Which of 9 crystals that contain calcium has an elastic constant C33 of 130.10 GPa, within 4.00 GPa? We calculate the elastic constant C33 candidate by candidate with PBE in the unnamed code.

Earlier calculations give the formation energy for every candidate, as the following table shows.

```
candidate   structure  formation energy (eV/atom)
CaLa2CdAg4     P4/mmm                       -0.28
CaLiAs          P-62m                       -1.06
CaBe3O4         I-42m                       -2.50
Ca4BiAsO         I4mm                       -1.61
CaAg2IN        P4/mmm                       -0.21
CaSiGe            R3m                       -0.42
Ca3Mg2         P4/mbm                       -0.03
CaZnPI            R3m                       -0.97
CaHf2PbO6      P4/mmm                       -2.82
```

Among crystals that contain calcium, a higher formation energy has mostly gone together with a lower elastic constant C33 in earlier results, and the search makes use of this.

1. Candidate one is Ca3Mg2, which yields 23.62 GPa.
2. To raise the result, we pick CaLiAs, whose formation energy is lower at -1.06 eV/atom. The calculation gives 107.33 GPa.
3. The last two results define a line that meets the target at a formation energy of roughly -1.34 eV/atom. We choose Ca4BiAsO, with -1.61 eV/atom, and get 80.57 GPa.
4. Against the rule of thumb, Ca4BiAsO takes us further from the target, so the formation energy alone does not decide. The search goes on. To raise the result, we pick CaBe3O4, whose formation energy is lower at -2.50 eV/atom. The calculation gives 132.52 GPa.

The result lies within the tolerance. We take this crystal as the answer and end the search.